We look for a crystal with a mean nearest-neighbour distance of 2.8659 Å, allowing 0.0100 Å. There are 10 candidates, all crystals of space group P2/m that contain platinum. The calculations use PBE in VASP, one candidate at a time.

The mean atomic mass of each candidate is already known:

```
candidate,mean atomic mass (u)
Fe3Co2Pt,80.1
Zn3Pt4Ge3,119.4
Mn3Co2Pt5,125.8
Zn3Pt4Si3,106.1
TiPd2PtGe2,100.2
Au2PdPt,173.9
Co2NiPtSi8,49.7
Zn3Pt4Sn3,133.3
Al7Pt4Ir,96.8
CoPtRu2Si8,56.7
```

The rule for crystals of space group P2/m that contain platinum is simple. A higher mean atomic mass mostly comes with a larger mean nearest-neighbour distance. So mean atomic mass guides the search.

First candidate: Zn3Pt4Si3. Result: 2.4677 Å. This is too low, so we need a higher mean atomic mass. Au2PdPt has 173.9 u. Its result is 2.8593 Å. The result meets 2.8659 Å. This is the crystal we sought, found after two runs.